# Mean nearest-neighbour distance across crystals of four elements: locating a wanted value

Our target is a mean nearest-neighbour distance of 2.633 Å, with a tolerance of 0.030 Å, somewhere among 9 crystals of four elements. We calculate the candidates one by one with PBEsol in VASP.

To guide the choice, here is the mean atomic mass of every candidate, known before the search.

| candidate | mean atomic mass (u) |
|---|---|
| KGeAsO (R3m) | 51 |
| Co6NiRuSi16 (Fm-3m) | 40 |
| HfTaNbSi6 (P2) | 69 |
| Mg2HfSiO6 (R3) | 35 |
| In3SbAsP (Pm) | 95 |
| VMn3Cu2O8 (R-3m) | 34 |
| AlGaFePd (P4mm) | 65 |
| CoNi2PtB4 (Pm) | 52 |
| NiPd2Pt2Ge (Pmmm) | 122 |

Earlier results for crystals of four elements show that those with a higher mean atomic mass mostly have a larger mean nearest-neighbour distance. This guides which candidate to try next. First up is KGeAsO, with a result of 2.100 Å. Since the value is too low, we pick In3SbAsP, whose mean atomic mass is higher at 95 u. The calculation gives 2.617 Å. Since this matches 2.633 Å within the tolerance, the search ends with this crystal.